**Finding the biaxial strain in the (010) plane that gives KAg3Se2 (C2/m) a wanted density**

The task: find the biaxial strain in the (010) plane at which KAg3Se2 (C2/m) has a density of 6.142 g/cm³, to within 0.020 g/cm³. Each run is a PET-OMAD-S calculation in UPET 0.3.1. Keep in mind that runs can be done at -1.5, 0, +1.5 and +3 % and nowhere in between.

The search begins at 0 %, which gives 6.248 g/cm³.

Because stretching a crystal usually lowers its density, a value that is too high points to +1.5 %. That run gives 6.130 g/cm³.

That is close enough to 6.142 g/cm³, so we stop.

For exactly 6.142 g/cm³, interpolation between the runs gives about +1.35 %.